Search for a target mean nearest-neighbour distance among crystals of space group P-6m2

Calculations with PBE in VASP 6.6.1, carried out for one candidate at a time, are used to find which of 16 crystals of space group P-6m2 has a mean nearest-neighbour distance of 2.565 Å within 0.040 Å. For each candidate, the mean atomic mass is available in advance:

| candidate | mean atomic mass (u) |
|---|---|
| Nb2CN | 53 |
| Li2SeO | 27 |
| GaSb2P3 | 68 |
| Zr2TaNbN4 | 64 |
| Sc2CuSnN4 | 41 |
| Co5Pd3 | 77 |
| TiNi6SiGe5 | 61 |
| Al6NiAg | 41 |
| Ta2CN | 97 |
| TiAl2Ag | 52 |
| HfIn2CdO6 | 62 |
| Rb6AsP | 77 |
| Ni2CuRu | 71 |
| Na2LiAsO4 | 24 |
| NbAg2AuO4 | 71 |
| HgPb5Te6 | 167 |

Earlier calculations on crystals of space group P-6m2 indicate that mean atomic mass and mean nearest-neighbour distance mostly rise together: a higher mean atomic mass usually accompanies a larger mean nearest-neighbour distance. The candidates are chosen accordingly. The initial calculation, for Rb6AsP, yields 3.527 Å. This is too high, so a crystal with a lower mean atomic mass is taken next: Na2LiAsO4, whose mean atomic mass is 24 u. It gives 1.975 Å. Since the result is too low, Ni2CuRu is chosen next for its higher mean atomic mass (71 u). Its calculation yields 2.545 Å. With its result inside the tolerance, this crystal is the one sought, and no further candidates are examined.